Calculations with PET-OMAD-S in UPET were used to locate the biaxial strain in the (001) plane at which the density of IrO2 (rutile) came to 12.03 g/cm³, within 0.04 g/cm³. Only the settings -4.5, -3, -1.5 and 0 % were available for the calculations.

The first run, at −3 %, gave 12.30 g/cm³. The result was too high, so the next setting was taken on the side indicated by the relation that stretching a crystal usually lowers its density. 0 % was then calculated, giving 11.79 g/cm³. Drawing a straight line through the last two points gave an estimate of about −1.4 %. The nearest available setting was −1.5 %, which gave 12.04 g/cm³. At −1.5 %, the 12.04 g/cm³ obtained met the target. The search required three runs.